For WMo7N8 (P2/m), the volume per atom depends on the biaxial strain in the (100) plane. The aim is a volume per atom of 10.032 Å³, within 0.010 Å³. We calculate it with PBE in VASP. Only the settings -0.5, 0, +0.5 and +1 % can be computed. Values between them are not available.

At +0.5 %, the starting point, the value is 10.163 Å³. The current value is too high. We recall that stretching a crystal usually gives it more volume. This points to 0 % as the next setting, and the calculation gives 10.098 Å³. A straight line through the two latest results suggests about -0.51 %. Since -0.5 % is the nearest setting, we run there. It gives 10.036 Å³. The target of 10.032 Å³ is thus met. The search required three runs.

The runs described so far are gathered in the table below, in their original order.

| strain (%) | volume per atom (Å³) |
|---|---|
| 0.5 | 10.163 |
| 0 | 10.098 |
| -0.5 | 10.036 |